To answer at which pressure the volume per atom of Ba2TiPbO6 (P4/mmm) reaches 13.8 Å³ within 0.1 Å³, runs with PBEsol in VASP 6.6.1 are carried out. Only the settings 0, 4, 8 and 16 GPa were available for the runs.

The first run, at 0 GPa, gives 14.2 Å³.

It is known that pressure lowers the volume per atom. With the present value too high, the next run therefore uses 4 GPa, which yields 13.8 Å³.

With this value inside the tolerance, the search is complete after two runs.